This search uses PBEsol in GPAW to calculate the minimum direct gap of 14 crystals of three elements, one at a time, until one comes to 0.934 eV within 0.090 eV.

For every candidate, earlier calculations provide the mean nearest-neighbour distance, listed below.

```
candidate         mean nearest-neighbour distance (Å)
Al3InP4 (I-42m)                                  2.39
MgCdS2 (I-42d)                                   2.46
Al3Sb2P (Cmc2_1)                                 2.47
MgHfF6 (R-3)                                     1.99
In2CdSe4 (I-42m)                                 2.61
HfC5N8 (I-4)                                     1.39
InSbTe3 (Cm)                                     2.79
Ba3SnS4 (Pm-3m)                                  3.11
CuAsS2 (P3m1)                                    2.31
BaCaO2 (P-6m2)                                   2.52
SrHfSe3 (P4mm)                                   2.67
Cd2SeS (Cm)                                      2.55
HfSn3O8 (C2/m)                                   2.06
Ge2SnTe3 (Cm)                                    2.87
```

For crystals of three elements, earlier data suggest the mean nearest-neighbour distance and the minimum direct gap mostly move in opposite directions: a larger mean nearest-neighbour distance usually means a smaller minimum direct gap. This steers the search. The search opens with Ge2SnTe3, and the result is 0.316 eV. Too low, so the next pick has a smaller mean nearest-neighbour distance. That is SrHfSe3, at 2.67 Å, and it comes out at 0.948 eV. This crystal meets the target, so the search is done.